At which biaxial strain in the (10-10) plane does the mean nearest-neighbour distance of Ti4W5 (P-3m1) come to 2.597 Å, within 0.003 Å? This is answered with calculations in the unnamed plane-wave code, using HSE03. We can run calculations at the following settings only: -2, -1, 0, +1 and +2 %.

A first calculation at -1 % yields 2.577 Å. The current value is too low. From physics, stretching a crystal usually moves its atoms apart. The search therefore moves to +1 %. This run gives 2.614 Å. A linear estimate from the last two runs puts the target near +0.1 %. The closest setting that can be used is 0 %. The run there gives 2.596 Å. The result lies within the tolerance. The search took three runs in total.